This search aims to find the biaxial strain in the (10-10) plane at which HfSi4GeN8 (R3m) attains a band gap of 1.964 eV, to within 0.008 eV, using r2SCAN calculations in VASP. The crystal structures used here had been relaxed beforehand with a different method, LDA. Because the runs could be performed only at -3, -2, -1 and 0 %, the search for the wanted value is restricted to these settings.

The search opens with a run at -1 %, which gives 2.098 eV. The value is too high. Because one run cannot indicate the direction, a second one at 0 % is needed, and it gives 2.125 eV. The direction was wrong, so the next run is placed on the other side, at -2 %, and gives 2.039 eV. A straight line through the last two runs reaches the target at about -3.7 %. The nearest available setting is -3 %, which gives 1.964 eV. The value is therefore acceptable, and the search concludes after four runs in total.